**Selecting from crystals of two elements by density of states near the Fermi level**

We calculate the density of states near the Fermi level of 8 crystals of two elements one after another, with r2SCAN+D3(BJ)-ATM in the unnamed plane-wave code, until one lands within 0.010 states/eV per atom of 0.606 states/eV per atom.

Earlier calculations give the mean nearest-neighbour distance of each candidate:

```
candidate         mean nearest-neighbour distance (Å)
AgPd (R-3m)                                    2.8142
PdPt (R-3m)                                    2.7556
TiSi (Pnma)                                    2.4670
TiS2 (I4_1/amd)                                2.3828
CuPd (R-3m)                                    2.6192
TiSe2 (I4_1/amd)                               2.5172
AuPd (R-3m)                                    2.8220
MoP (WC type)                                  2.4459
```

Among crystals of two elements, earlier results show that a larger mean nearest-neighbour distance mostly goes with a higher density of states near the Fermi level. This guides the choice.

The search begins with AgPd, whose density of states near the Fermi level is 0.443 states/eV per atom. The result falls short of the target. We move to a larger mean nearest-neighbour distance and pick AuPd (2.8220 Å), which gives 0.600 states/eV per atom. The result matches the target of 0.606 states/eV per atom within the tolerance. This is the crystal the search looks for.